## Density of states near the Fermi level among crystals of space group Cmme

The question: which of 8 crystals of space group Cmme has a density of states near the Fermi level of 1.408 states/eV per atom, within 0.040 states/eV per atom? The density of states near the Fermi level is calculated with PBE in GPAW, for one candidate at a time.

Each candidate's volume per atom is already known from earlier work. Here they are.

| candidate | volume per atom (Å³) |
|---|---|
| Fe2Co | 11.538 |
| InAgO | 20.649 |
| TiW | 16.531 |
| NbW | 16.960 |
| InAuO | 21.534 |
| TaW | 17.070 |
| InAuSe | 34.662 |
| InAuS | 31.392 |

For crystals of space group Cmme, earlier results link volume per atom and density of states near the Fermi level. Where the volume per atom is larger, the density of states near the Fermi level is mostly lower. That steers the search. InAuSe comes first. Its density of states near the Fermi level is 0.198 states/eV per atom. Too low. The next candidate should have a smaller volume per atom. We take TiW (16.531 Å³), which gives 1.384 states/eV per atom. The search ends here. This crystal is the one.